Setting the pressure for a given lattice parameter c of Sr2CrN3 (P-1)

For Sr2CrN3 (P-1), the pressure is to be found at which the lattice parameter c comes to 6.469 Å, with a tolerance of 0.009 Å. The runs are done with MS2 in VASP. Only the settings 0, 3, 6 and 12 GPa can be used for the runs.

A first run at 0 GPa gives 6.654 Å. It is known that pressure usually shortens the lattice parameters. With the current value too high, the search was therefore moved to 6 GPa, which gave 6.552 Å.

The linear estimate from the last two runs is about 10.9 GPa. At 12 GPa, the closest setting available, 6.471 Å is obtained. The result lies close enough to the target, and no further runs are needed. In total, three runs were made.